Goal: a bulk modulus of 58 GPa, within 6 GPa. Candidates: 12 crystals that contain silicon. Method: PET-OMAD-S in UPET, one candidate per run. The table lists the volume per atom for each candidate. These values come from earlier calculations.

| candidate | structure | volume per atom (Å³) |
|---|---|---|
| CrSi2 | P6_222 | 11.597 |
| Si4GeSn2PbC4 | Cm | 16.931 |
| Nb2SiAs | P6_3/mmc | 17.185 |
| Si5Sn3 | R3m | 25.040 |
| Ca3SiS | Pm-3m | 27.809 |
| Pt8SiGe3 | P4/mmm | 16.116 |
| Si7Ge | Amm2 | 20.317 |
| TaNbSi4 | F222 | 14.375 |
| La3SiI5 | P-1 | 39.077 |
| Ti6GaSiB | P-6 | 14.573 |
| LaYPt4Si4 | Cmmm | 17.895 |
| Pt3WSi4 | Pm | 14.824 |

Earlier results for crystals that contain silicon give a useful rule. A larger volume per atom mostly comes with a lower bulk modulus. So the volume per atom guides the choice.

We calculate CrSi2 first. It gives 202 GPa. This is too high. So the next crystal should have a larger volume per atom. We take Ca3SiS, with volume per atom 27.809 Å³. It gives 45 GPa. A straight line through the last two results reaches the target at a volume per atom near 26.467 Å³. The closest candidate still left is Si5Sn3 (25.040 Å³), which gives 63 GPa. So the search ends with this crystal, close enough to 58 GPa.